**Matching a wanted elastic constant C33 within crystals of space group R-3m: a computational search**

We search 14 crystals of space group R-3m for one with an elastic constant C33 of 123.2 GPa (to within 10.0 GPa), calculating candidates one by one with PBEsol in VASP.

The table below lists the mean nearest-neighbour distance for every candidate, taken from earlier calculations.

```
candidate,mean nearest-neighbour distance (Å)
NiO,2.0601
NaP3,2.2346
BaSnTe2,3.2740
NaTaN2,2.1997
BaPbH6,2.0436
Sc3Zn2GaO8,2.0184
LiSbSe2,2.7981
CdPb3S4,2.8642
NaBiS2,2.8409
NiRuSi4,2.3518
Ca2AsI,3.0041
RbICl2,2.7819
RbTlO2,2.4562
Sb4C3,2.2538
```

Among crystals of space group R-3m, a larger mean nearest-neighbour distance has mostly gone with a lower elastic constant C33 in earlier results. We use this to pick candidates.

1. NiRuSi4 comes first, and its elastic constant C33 is 256.6 GPa.
2. The result is above the target. Next is CdPb3S4, with a larger mean nearest-neighbour distance of 2.8642 Å, giving 92.9 GPa.
3. By a linear estimate the target lies at a mean nearest-neighbour distance of about 2.7694 Å. RbICl2 (2.7819 Å) is the nearest candidate left and gives 15.4 GPa.
4. The result for RbICl2 moved away from the target, against the rule of thumb, so the mean nearest-neighbour distance is not all that counts. We continue the search. Since the value falls short, we try RbTlO2, whose mean nearest-neighbour distance is smaller at 2.4562 Å. It gives 133.2 GPa.

This crystal fits the search, and no further candidates need to be checked.